Which of the crystals that contain indium has the wanted effective electron mass?

r2SCAN calculations in VASP, done one candidate at a time, are used to find which of 17 crystals that contain indium has an effective electron mass within 0.02 mₑ of 0.30 mₑ. From earlier calculations we already know the minimum direct gap of every candidate, as the following table shows.

| candidate | structure | minimum direct gap (eV) |
|---|---|---|
| ScIn3O6 | Cm | 2.6 |
| Ga6InN7 | R3m | 1.1 |
| Li2GaInS4 | I-4 | 3.1 |
| AlIn4SbAs4 | Cm | 0.4 |
| AlGa3In4N8 | P3m1 | 0.3 |
| K3InCl6 | Fm-3m | 4.4 |
| Li3InF6 | Fm-3m | 5.9 |
| Sc4InN5 | C2/m | 1.7 |
| Sc3Ga2InN6 | C2 | 2.2 |
| GaInCdS4 | P222 | 2.0 |
| LiInSe2 | I4_1/amd | 1.4 |
| ScInCu2S4 | P222_1 | 1.2 |
| Na2GaInS4 | I-4 | 2.9 |
| Sc4AlInN6 | C2/m | 2.1 |
| HfIn4Si2GeO14 | Cm | 3.2 |
| In2Pb3O6 | I4/mmm | 1.6 |
| Al5In3As8 | P3m1 | 1.1 |

We can use a trend from earlier results for crystals that contain indium: those with a larger minimum direct gap mostly show a larger effective electron mass. First, GaInCdS4 is calculated, with a result of 0.22 mₑ. Since the result is below the target, the next candidate should have a larger minimum direct gap. We choose ScIn3O6 (2.6 eV), which gives 0.27 mₑ. Because the last result is too low, the next choice is Na2GaInS4, a crystal with a larger minimum direct gap (2.9 eV). It gives 0.31 mₑ. This crystal meets the target within the tolerance, and no further candidates need to be checked.